**Search among crystals of space group R3 for a crystal with a prescribed transverse speed of sound**

The question addressed was which of 12 crystals of space group R3 attains a transverse speed of sound of 1.835 km/s, within 0.100 km/s. The transverse speed of sound was calculated successively for single candidates, using PET-OMat-S with UPET.

For each candidate, the mean nearest-neighbour distance was determined in earlier calculations. These values are listed in the following table.

| candidate | mean nearest-neighbour distance (Å) |
|---|---|
| Ru4Ge3Pb | 2.5170 |
| Al2In7Ni6 | 2.5526 |
| Mg2ZrSnS6 | 2.5427 |
| Pt4Bi5P3 | 2.5628 |
| CoAuSn2 | 2.6251 |
| Li2TaPO6 | 1.8042 |
| ScAlFe2O6 | 1.9613 |
| HfTi2MnO6 | 2.0313 |
| Ti2ZnNiO6 | 1.9167 |
| Hf3Nb3SnSb | 2.7976 |
| VZn2BO6 | 1.6653 |
| ScAl3Ga4S12 | 2.4085 |

The selection is guided by earlier results for crystals of space group R3, in which a larger mean nearest-neighbour distance mostly went with a lower transverse speed of sound.

The search was started with Al2In7Ni6. Its transverse speed of sound was found to be 2.518 km/s. Since the last result was too high, a candidate with a larger mean nearest-neighbour distance was taken. For Hf3Nb3SnSb (2.7976 Å), 1.865 km/s was obtained. This crystal meets the tolerance and is recorded as the result of the search, which required two runs.